## Maximum zone-centre phonon frequency without LO shift of Ti2SiGe (P-6m2) as a function of biaxial strain in the (0001) plane

Runs in VASP 6.6.1 with PBEsol are used to find the biaxial strain in the (0001) plane at which the maximum zone-centre phonon frequency without LO shift of Ti2SiGe (P-6m2) comes to 414 cm⁻¹, to within 1 cm⁻¹. Calculations are limited to -2.4, -1.6, -0.8 and 0 %.

At 0 %, the first calculation gives 409 cm⁻¹. -0.8 % comes next and gives 414 cm⁻¹. The opening run, made at the end of the range, came out too low, which left only one direction to search. That meets the target of 414 cm⁻¹ within the tolerance, so no further runs are needed.